Among 15 films with (110) faces, we search for a surface energy of 0.489 J/m², with a tolerance of 0.090 J/m². The surface energy is calculated for one candidate after another, with PET-OMat-S+D3(BJ) in UPET 0.3.1.

Below is the mean nearest-neighbour distance of each candidate. These numbers are from earlier calculations.

| candidate | crystal structure | film | mean nearest-neighbour distance (Å) |
|---|---|---|---|
| YN(110) | rock salt | 20.8 Å | 2.341 |
| LuNiP(110) | half-Heusler | 4.1 Å | 2.369 |
| InSb(110) | zinc blende | 14.1 Å | 2.834 |
| ZnSe(110) | zinc blende | 12.0 Å | 2.421 |
| GaP(110) | zinc blende | 7.8 Å | 2.341 |
| HfSiO4(110) | I4_1/amd | 9.4 Å | 1.721 |
| MgSiN2(110) | I-42d | 4.9 Å | 1.771 |
| CdTe(110) | zinc blende | 7.0 Å | 2.797 |
| HgSe(110) | zinc blende | 20.0 Å | 2.640 |
| RbBr(110) | CsCl type | 17.3 Å | 3.550 |
| GaN(110) | zinc blende | 11.1 Å | 1.924 |
| Rb2ICl(110) | P4/mmm | 5.8 Å | 3.406 |
| YSc3InN5(110) | I4mm | 6.9 Å | 2.221 |
| ZrO2(110) | I4_1/amd | 7.1 Å | 2.005 |
| KCl(110) | rock salt | 6.6 Å | 3.103 |

I used a trend from earlier results for films with (110) faces. In these, a larger mean nearest-neighbour distance mostly comes with a lower surface energy.

Our first candidate is YN(110), with a calculated surface energy of 2.571 J/m². The result is above the target. The next candidate should have a larger mean nearest-neighbour distance. We choose RbBr(110), at 3.550 Å. It gives 0.259 J/m². We draw a straight line through the last two results. It meets the target at a mean nearest-neighbour distance of about 3.430 Å. The nearest remaining crystal is Rb2ICl(110) (3.406 Å). Its result is 0.219 J/m². For Rb2ICl(110), the result went the wrong way. The rule of thumb does not hold here. The mean nearest-neighbour distance alone does not decide the result. The search goes on. Since the result is too low, we look for a smaller mean nearest-neighbour distance. KCl(110) has 3.103 Å. Its result is 0.371 J/m². The last two results give a linear estimate of about 2.868 Å for the mean nearest-neighbour distance. Among those left, InSb(110) is nearest, at 2.834 Å. It gives 0.530 J/m². This is within the tolerance of the target. So this is the crystal we were looking for.